# Finding the strain along [11-20] under uniaxial stress that gives ScInN2 (R3m) a set minimum direct gap

Which strain along [11-20] under uniaxial stress gives ScInN2 (R3m) a minimum direct gap of 1.270 eV, within 0.005 eV? Each run is a PBEsol calculation in Quantum ESPRESSO. The available settings are 0, +0.75, +1.5 and +2.25 %, and no runs can be made at other values.

Starting at 0 %, the result is 1.335 eV. First run at an extreme setting: the value is too high. All remaining settings lie on one side of it. Next is +1.5 %, with a result of 1.268 eV. That lies close enough to the target of 1.270 eV, and the search stops here after two runs.